Finding the biaxial strain in the (010) plane at which AlIn3AsP3 (Cm) reaches a chosen band gap

The task in this exercise is to find the biaxial strain in the (010) plane that brings the band gap of AlIn3AsP3 (Cm) to 1.64 eV, to within 0.02 eV, using HSE06@PBE as implemented in GPAW. These values were computed on structures relaxed beforehand with r2SCAN. Calculations are available only at the following settings: -1.2, 0, +1.2 and +2.4 %.

At +1.2 %, the first result is 1.39 eV. Because the result is too low and one run gives no direction, we add a run at −1.2 %, which yields 1.65 eV. We have reached the target of 1.64 eV within the tolerance, so we stop. By interpolation, the setting for exactly 1.64 eV is about −1.11 %.